Finding the biaxial strain in the (010) plane that gives AlIn3Sb4 (Cm) a chosen mean nearest-neighbour distance

The aim is to set the biaxial strain in the (010) plane so that AlIn3Sb4 (Cm) reaches a mean nearest-neighbour distance of 2.762 Å, to within 0.002 Å. Calculations with PET-OMat-S+D3(BJ) in UPET 0.3.1 are used for this. Calculations can be run at 0, +1, +2 and +3 %, and at no other setting.

To begin, we take 0 %. This yields 2.748 Å. So far the value is too low. Since stretching a crystal usually moves its atoms apart, the search moves to +1 %. The result is 2.761 Å. That is close enough to 2.762 Å. The search stops after two runs.